Question: which of 15 crystals of space group P4/mmm has a refractive index of 2.0, within 0.1? The refractive index is calculated with PBEsol in Quantum ESPRESSO 7.5, one candidate at a time. From earlier calculations, the candidates have the following band gaps:

| candidate | band gap (eV) |
|---|---|
| BaYSe2F | 1.4 |
| BaSr2Ti3O9 | 1.8 |
| BaSrTe2 | 1.5 |
| Cs2BrCl | 4.7 |
| CsTlF2 | 2.9 |
| NaLiBr2 | 4.4 |
| Li4SeS | 2.8 |
| CsN3 | 3.8 |
| Sr2TeSe | 1.7 |
| ScTlF4 | 4.4 |
| Rb2ClF | 4.8 |
| Na2BrCl | 4.4 |
| RbN3 | 3.7 |
| Mg2SO | 3.1 |
| K2AlF5 | 6.6 |

Among crystals of space group P4/mmm, those whose band gap is larger have mostly shown a lower refractive index in earlier results. The search uses this as a guide.

1. RbN3 comes first. Its refractive index is 1.6.
2. To go up, the next choice is BaSr2Ti3O9, whose band gap of 1.8 eV is smaller. It gives 2.5.
3. The linear estimate from the last two results is a band gap of about 2.9 eV. The closest remaining candidate is CsTlF2, at 2.9 eV: 1.8.
4. A straight line through the two latest results reaches the target at a band gap of about 2.6 eV. Next is Li4SeS, the closest left at 2.8 eV, giving 2.0.

With this result the search has found its crystal, after four runs.